**Search for a target formation energy among crystals that contain tantalum**

The aim is to find, among 10 crystals that contain tantalum, one with a formation energy of -3.1080 eV/atom to within 0.1000 eV/atom. Candidates are calculated one after another using BLYP in SIESTA. Known from earlier calculations, the mean nearest-neighbour distance of the candidates is as follows.

| candidate | structure | mean nearest-neighbour distance (Å) |
|---|---|---|
| TaIr3 | Cu3Au type | 2.81 |
| Ta2Ru3MoSi3 | Amm2 | 2.54 |
| Ta2O5 | Pmmn | 1.93 |
| Ti2TaVO8 | Immm | 2.00 |
| TaPb2BiO6 | P4/mmm | 2.27 |
| Ta6CN2 | P-31m | 2.19 |
| Ta4NbVN6 | P3 | 2.10 |
| Li2TaNbO6 | C2 | 2.00 |
| Ta2O5 | Cm | 1.96 |
| ScTaPd2Sn2 | R3m | 2.73 |

Guided by earlier results for crystals that contain tantalum, in which a larger mean nearest-neighbour distance mostly came with a higher formation energy, the search picks its candidates accordingly. For the first candidate, TaIr3, the formation energy comes out as -0.6942 eV/atom. This is too high, so a crystal with a smaller mean nearest-neighbour distance comes next: Ta4NbVN6, whose mean nearest-neighbour distance is 2.10 Å. It gives -1.3005 eV/atom. Since the result exceeds the target, the next candidate is Ta2O5 (Pmmn), with a smaller mean nearest-neighbour distance of 1.93 Å. Its result is -3.0788 eV/atom. With this value inside the tolerance, the search is complete after three runs.